At which biaxial strain in the (001) plane does BaSrZrTiO6 (Pmm2) have a density of 5.50 g/cm³, to within 0.02 g/cm³? Calculations with PBEsol in the unnamed plane-wave code are used to answer this. For now, the runs are limited to the settings 0, +1.5, +3 and +4.5 %.

The search begins at 0 %, which gives 5.69 g/cm³. So far the result is too high. It is known that stretching a crystal usually lowers its density. Following this, the search moves to +1.5 % and obtains 5.59 g/cm³. Next, +3 % is chosen as the setting nearest to +2.8 %, where a straight line through the last two runs meets the target. It gives 5.49 g/cm³. That is close enough to 5.50 g/cm³, and the search stops after three runs.